Selecting from crystals of space group Immm by volume per atom

This section looks for a crystal among 10 crystals of space group Immm whose volume per atom is 13.12 Å³, within 0.70 Å³. Candidates are calculated one after another with PBEsol in VASP. Known values of mean atomic mass for all candidates are listed here.

\begin{tabular}{lr}
\hline
candidate & mean atomic mass (u) \\
\hline
InBi & 161.90 \\
Ce2HfO6 & 61.64 \\
KIn2Cl3 & 62.51 \\
Ag3SCl2 & 71.10 \\
In4Mo & 111.05 \\
Ca2Hf2SnCl5 & 73.31 \\
Cu2Ag & 78.32 \\
La2YSe3 & 100.61 \\
YSc2Ga2N5 & 38.83 \\
Al2GaN3 & 27.62 \\
\hline
\end{tabular}

Within crystals of space group Immm, earlier results point to a larger volume per atom for those with a higher mean atomic mass, in most cases. This serves as a guide in the search. A first calculation for Al2GaN3 yields a volume per atom of 8.67 Å³. Too low. The search turns to YSc2Ga2N5, whose mean atomic mass of 38.83 u is higher, and finds 11.31 Å³. A linear estimate from the last two results gives a mean atomic mass of about 46.52 u. With 61.64 u, Ce2HfO6 is the closest of the remaining crystals, and it yields 12.23 Å³. A straight line through the last two results puts the target at a mean atomic mass of about 83.71 u. Of the remaining candidates, Cu2Ag comes nearest (78.32 u), and it gives 13.19 Å³. Here the search is complete. This is the crystal that matches 13.12 Å³.